Searching among single layers for a target effective hole mass

Here we search 15 single layers for an effective hole mass of 0.209 mₑ within 0.040 mₑ. We run PBEsol calculations in VASP, one candidate after the other. Before starting, it helps to look at what is already known. The minimum direct gap of each candidate has been calculated before and is given below.

| candidate | minimum direct gap (eV) |
|---|---|
| SrIBr | 4.48 |
| WO2 | 1.94 |
| Bi4Sb2Se9 | 0.75 |
| SrBiSe2F | 0.73 |
| GaIn2Sb3Se9 | 0.92 |
| Na2O | 1.03 |
| ZrHfSn2Se8 | 0.91 |
| Hf2SeS3 | 0.81 |
| ZnSiCl6 | 3.85 |
| Ga3P2N | 1.23 |
| CdBiS2Cl | 1.26 |
| W2MoTe6 | 1.18 |
| SrBiS2F | 0.78 |
| AlGaIn2Te2Se2 | 1.18 |
| YTeI | 2.30 |

Among single layers, a larger minimum direct gap has mostly gone with a larger effective hole mass in earlier results. This tells us where to look first. The first candidate is ZrHfSn2Se8, and its effective hole mass comes out as 0.253 mₑ. To bring the result down, we pick a crystal with a smaller minimum direct gap, namely Hf2SeS3 at 0.81 eV. The calculation gives 0.205 mₑ. That is within the tolerance, so this crystal is the one we wanted.